# Choosing from crystals of space group I4/mmm by Debye temperature

Which of 13 crystals of space group I4/mmm has a Debye temperature of 407 K, within 30 K? I calculated the Debye temperature for one candidate at a time, using PBEsol in VASP. Each candidate's mean atomic mass is known beforehand and listed here.

```
candidate,mean atomic mass (u)
Na2PtH4,35.0
KRh2P2,61.4
Ta2Mo,152.6
TlCu2Se2,97.9
InNi3,72.7
Rb2PtH4,52.9
Sc3AlN4,27.2
BaPd2P2,82.4
Cs2Rb2Br2O,87.5
Li3Cl2F,18.5
CaRu2P2,60.8
Sc3GaN4,32.6
NbNi2Si2,53.3
```

For crystals of space group I4/mmm, earlier results show a lower Debye temperature mostly in those with a higher mean atomic mass. The search follows this.

For Ta2Mo, the first candidate, the result is 262 K. Below the target. Cs2Rb2Br2O has a lower mean atomic mass, 87.5 u, and gives 123 K. Against the rule of thumb, Cs2Rb2Br2O moved the value away from the target. The mean atomic mass evidently does not decide alone. I continued from there. Since the value is too low, the next choice is Rb2PtH4, whose mean atomic mass is lower at 52.9 u. The result is 156 K. That is too low, so the next candidate has a lower mean atomic mass: Li3Cl2F, at 18.5 u. It gives 423 K. So this crystal is the one that was wanted, and no further candidates need to be checked.